# Finding the pressure that gives SrRuO3 (cubic perovskite) a chosen volume per atom

The aim here is to find the pressure at which SrRuO3 (cubic perovskite) has a volume per atom of 11.778 Å³, within 0.020 Å³. The volume per atom was calculated with PBEsol in the unnamed plane-wave code. Runs could be performed only at 0, 2.5, 5 and 7.5 GPa.

We started at 0 GPa, which gives 11.941 Å³.

At this point the value is too high. It is known that pressure lowers the volume per atom. Following this, we chose 2.5 GPa, which gives 11.778 Å³. That result lies within the tolerance, so the search stops after two runs.